# The formation energy of crystals that contain magnesium and how to select by it

Which of 14 crystals that contain magnesium has a formation energy of -0.494 eV/atom, to within 0.050 eV/atom? We calculate the formation energy for one candidate at a time, using PBEsol in Quantum ESPRESSO.

For each candidate we already know the mean atomic mass, as shown in the following table.

```
candidate       structure  mean atomic mass (u)
MgZn4O5               R3m                 36.58
MgCd2TeS2            P3m1                 73.47
MgIr2O4            spinel                 67.53
Mg4Zn4Se3S5           R3m                 47.25
MgRh2O4            spinel                 42.02
MgSe          zinc blende                 51.64
Mg5HgTe3S3           P3m1                 66.76
MgZnCd2Te4           P3m1                103.11
Mg2ZnCd2Ni           F222                 66.25
MgCd2Cu2HgO6           Cm                 56.07
Y2MgSe4            spinel                 74.00
Ca2MgPN            P4/mmm                 29.89
MgZnGa4O8           F-43m                 35.47
MgCdSe2               R3m                 73.66
```

To guide the choice, we use what earlier results for crystals that contain magnesium show, namely that a higher mean atomic mass usually comes with a higher formation energy.

First we calculate MgSe and obtain a formation energy of -1.210 eV/atom. Since the result is too low, we choose Y2MgSe4, whose mean atomic mass of 74.00 u is higher. The calculation gives -1.695 eV/atom. The step to Y2MgSe4 went against the rule of thumb and away from the target. The mean atomic mass alone does not settle the matter, so we go on. Since the result is too low, we choose MgZnCd2Te4, whose mean atomic mass of 103.11 u is higher. The calculation gives -0.468 eV/atom. This is the crystal we were looking for, and it took three runs to find it.